## Adjustment of the mean nearest-neighbour distance of Zr3HfO8 (P-4m2) by strain along [001] under uniaxial stress

The aim is to determine the strain along [001] under uniaxial stress for which Zr3HfO8 (P-4m2) attains a mean nearest-neighbour distance of 2.082 Å, within a tolerance of 0.001 Å. The calculations are carried out in VASP with PBEsol. Calculations are available only at the following settings: -2.4, -1.6, -0.8 and 0 %.

A first calculation at 0 % returns 2.072 Å. At the extreme setting used first, the value was too low. This leaves only the settings on one side to be tried. The run at -1.6 % gives 2.079 Å.

The straight line defined by the last two runs meets the target at approximately -2.29 %. The next run is therefore made at -2.4 %, the nearest available setting, giving 2.082 Å. This value meets the target of 2.082 Å within the tolerance, which concludes the search.